Runs with LDA in CP2K are to find the pressure at which the volume per atom of ZrSe2 (CdI2 type) is 21.7 Å³, within 0.1 Å³. Choice of setting is restricted to 0, 1.5, 3 and 4.5 GPa.

Beginning at 0 GPa: 23.8 Å³.
The result so far is too high, and pressure lowers the volume per atom. 1.5 GPa is therefore next and gives 22.9 Å³.
By a linear estimate the target lies at about 3.5 GPa. Next run at 3 GPa, the nearest setting: 22.2 Å³.
A straight line through the last two results points to about 4.1 GPa. 4.5 GPa is the nearest setting and gives 21.7 Å³.
This is within tolerance, and the search ends after four runs.